## Searching among crystals that contain tantalum for a prescribed longitudinal speed of sound

Which of 9 crystals that contain tantalum has a longitudinal speed of sound of 5.42 km/s, within 0.04 km/s? Calculations with PBEsol in VASP 6.6.1 answer this, one candidate at a time. For each of the candidates, the mean nearest-neighbour distance has been determined in previous calculations. The values are as follows.

| candidate | structure | mean nearest-neighbour distance (Å) |
|---|---|---|
| TiTaCu2 | Pmmm | 2.67 |
| TaPtSi | Pnma | 2.46 |
| TiTa2W2C5 | I4/mmm | 2.14 |
| TiTaSi2 | P4/mmm | 2.53 |
| Ta2Si | I4/mcm | 2.59 |
| Ta3NbN2 | P3m1 | 2.16 |
| TaRuW2 | F-43m | 2.73 |
| TaPdSi | Pnma | 2.48 |
| Ti2TaW3 | P3m1 | 2.72 |

Earlier results for crystals that contain tantalum show that those with a larger mean nearest-neighbour distance mostly have a lower longitudinal speed of sound. This guides the choice among the candidates.

We begin with TiTaCu2, for which the calculation gives 4.75 km/s. As the last result is too low, we move to TaPdSi, whose mean nearest-neighbour distance is smaller at 2.48 Å, and obtain 5.39 km/s. With this value inside the tolerance, the crystal in question has been found.